Among 16 crystals that contain sulfur, I looked for one with a density of states near the Fermi level of 0.49 states/eV per atom to within 0.03 states/eV per atom, running PBEsol in CP2K on one candidate after the other. These runs start from structures that had already been relaxed with rev-vdW-DF2. The table below gives the known mean atomic mass of each candidate.

| candidate | structure | mean atomic mass (u) |
|---|---|---|
| ReWS4 | P-6m2 | 83.0 |
| ReSnTe2S2 | P3m1 | 104.0 |
| VPtS4 | P-3m1 | 62.4 |
| ZrReSe2S2 | P-6m2 | 83.2 |
| ReMoSe2S2 | P3m1 | 84.0 |
| Nb2Te2SeS | P3m1 | 92.0 |
| ZrReTe2S2 | P-6m2 | 99.5 |
| WSnTe2S2 | P3m1 | 103.6 |
| Ti3Se5S | P3m1 | 63.4 |
| TiW2Se3S3 | P3m1 | 83.2 |
| NbReSe2S2 | P3m1 | 83.5 |
| TaReSe2S2 | P3m1 | 98.2 |
| Ba2Ge2Se3S3 | C2/m | 75.3 |
| ReSnS4 | P-6m2 | 72.2 |
| VReSe2S2 | P-6m2 | 76.5 |
| VReTe2S2 | P-6m2 | 92.7 |

In earlier results for crystals that contain sulfur, the mean atomic mass and the density of states near the Fermi level mostly rise together. A higher mean atomic mass therefore points to a higher density of states near the Fermi level, and that guides the choice.

I started with ReSnTe2S2 and got a density of states near the Fermi level of 0.70 states/eV per atom. To bring the value down, the next candidate has a lower mean atomic mass: VReTe2S2 (92.7 u). The result is 0.66 states/eV per atom. The result is above the target, so I moved to a crystal with a lower mean atomic mass, namely ReMoSe2S2 at 84.0 u. It gives 0.49 states/eV per atom. The value is acceptably close to 0.49 states/eV per atom, which makes this crystal the answer.